### Picking from crystals that contain gallium by formation energy

Among 15 crystals that contain gallium I want to find one with a formation energy of −0.384 eV/atom, within 0.030 eV/atom. The formation energy is computed with PBE in VASP for one candidate after another. I start from the volume per atom of the candidates, which is known from earlier calculations:

| candidate | structure | volume per atom (Å³) |
|---|---|---|
| Ga2InN3 | P3m1 | 13.17 |
| GaSb | Pmmn | 24.21 |
| ScGa2Au | Heusler | 17.94 |
| GaSbAs2 | R3m | 30.08 |
| Sc2AlGaIn2N6 | Pm | 11.25 |
| HfGa4 | Im-3m | 24.74 |
| GaIn5N6 | Cm | 15.33 |
| Al2GaBSb4 | P3m1 | 27.16 |
| Ga2In2Sb2AsP | Pm | 28.99 |
| Ga5As4P | R3m | 23.14 |
| TiTaGaO6 | P4_2nm | 11.04 |
| GaInSbP | Pmm2 | 28.11 |
| GaIn3N4 | Pm | 14.94 |
| Ga2Au | I4/mcm | 18.64 |
| V4GaNi4Si3 | P-43m | 13.89 |

Earlier results for crystals that contain gallium show that those with a larger volume per atom mostly have a higher formation energy. I use this to guide my choice.

My first choice is Al2GaBSb4, with a result of 0.113 eV/atom. The result is too high. The next candidate should have a smaller volume per atom, so I take Ga5As4P, with 23.14 Å³, and obtain −0.355 eV/atom. This is near enough to −0.384 eV/atom, and I take this crystal as the one sought.